Selection among crystals of space group Pnma of a crystal with a prescribed maximum atomic spin moment

It is asked which of 11 crystals of space group Pnma has a maximum atomic spin moment of 2.94 μB, within 0.20 μB. The maximum atomic spin moment is calculated with PBE+U in VASP for one candidate at a time. Earlier calculations provide the volume per atom for every candidate. These values are collected in the following table.

```
candidate  volume per atom (Å³)
CaFeGeO4                   13.6
GdIn4AgAu                  23.7
VZnGeO4                    12.0
Mn2SO4                     14.5
CoSO4                      11.8
LiMnAsO4                   12.1
KMnAg2O3                   15.9
EuGaBi4                    33.5
LiGdSiO4                   12.7
CaCr2O4                    10.7
TlFeCoO4                   12.4
```

The selection makes use of the observation, from earlier results for crystals of space group Pnma, that a larger volume per atom is mostly accompanied by a larger maximum atomic spin moment. The calculation is first performed for Mn2SO4, yielding a maximum atomic spin moment of 4.62 μB. To lower the result, a crystal with a smaller volume per atom is required, and CaCr2O4, with 10.7 Å³, is selected. It gives 2.95 μB. The target of 2.94 μB is met within the tolerance, and the search among the crystals ends here.